The question here is at which biaxial strain in the (11-20) plane the volume per atom of VSbSe4 (P-6m2) reaches 22.611 Å³, within 0.050 Å³. I answered it with PBE+D3(BJ) calculations in GPAW. I should say that runs are possible at 0, +1, +2 and +3 % and at nothing in between.

I started at 0 %, which gave 22.267 Å³.

Up to now the value is too low. It is known that stretching a crystal usually gives it more volume. Following that, the search moves on to +1 %, where the result is 22.615 Å³.

That meets the target within the tolerance, so there was no need to go further. In all, the search used two runs.

Interpolating between the runs, exactly 22.611 Å³ would be reached at about +0.99 %.